We search 12 films with (001) faces for an ionisation energy of 9.16 eV. The tolerance is 0.10 eV. Candidates are calculated one after the other with PBE in the unnamed plane-wave code.

The band gap of the candidates, from earlier calculations, is listed below.

| candidate | crystal structure | film | band gap (eV) |
|---|---|---|---|
| SnF2(001) | P4_12_12 | 6.4 Å | 2.864 |
| ScInN2(001) | – | 9 Å, In at the surface | 0.379 |
| KSbSe2(001) | P2/c | 12.5 Å | 1.159 |
| Mg2ZnO3(001) | Immm | 9.1 Å | 1.349 |
| SiO2(001) | P4_2/mnm | 8.1 Å | 2.432 |
| Si(001) | Ia-3 | 6.7 Å, H-capped | 0.739 |
| HfGeO4(001) | I4_1/a | 5.3 Å | 3.233 |
| MgGeO3(001) | C2/m | 11.5 Å | 1.405 |
| Sc3Al2N5(001) | – | 11 Å, Al at the surface | 0.334 |
| Sc3In2N5(001) | – | 11 Å, In at the surface | 0.278 |
| CO2(001) | P4_12_12 | 16.9 Å | 5.619 |
| CdAs(001) | Pbca | 12.3 Å | 0.378 |

For films with (001) faces, band gap and ionisation energy mostly rise together in earlier results. A larger band gap therefore suggests a higher ionisation energy.

We start with MgGeO3(001). It gives 6.29 eV. Since this is too low, a crystal with a larger band gap is taken next: CO2(001), with a band gap of 5.619 eV, which gives 9.16 eV. The result is close enough to 9.16 eV, so this is the crystal looked for.